To find the pressure at which NiPtSiGe (Pm) has a lattice parameter b of 3.4584 Å, within 0.0040 Å, a series of WC calculations was run in SIESTA. Runs can be performed at 0, 5, 10 and 15 GPa, and at no settings in between.

At 0 GPa, the first calculation gives a value of 3.5313 Å. At this point the result is too high. It is known that pressure usually shortens the lattice parameters. This points the search toward 10 GPa, where the value is 3.4776 Å. A straight line through the last two runs reaches the target at about 13.6 GPa. The nearest available setting is 15 GPa, which gives 3.4609 Å. This is within the tolerance of the target, so the search ends here.